Finding the biaxial strain in the (0001) plane at which ZnCdTe2 (P3m1) reaches a given volume per atom

This search looked for the biaxial strain in the (0001) plane that brought the volume per atom of ZnCdTe2 (P3m1) to 33.03 Å³, with a tolerance of 0.05 Å³, using PBE in GPAW. Runs were possible only at the following settings: -1, -0.5, 0, +0.5 and +1 %.

The first run, at -1 %, gave 32.09 Å³.
The run left the value too low. As stretching a crystal usually gives it more volume, the setting was moved to -0.5 %, and the result was 32.31 Å³.
The last two runs, joined by a straight line, pointed to about +1.14 %. At +1 %, the closest available setting, the result was 33.00 Å³.
This value was accepted as within the tolerance, which ended the search.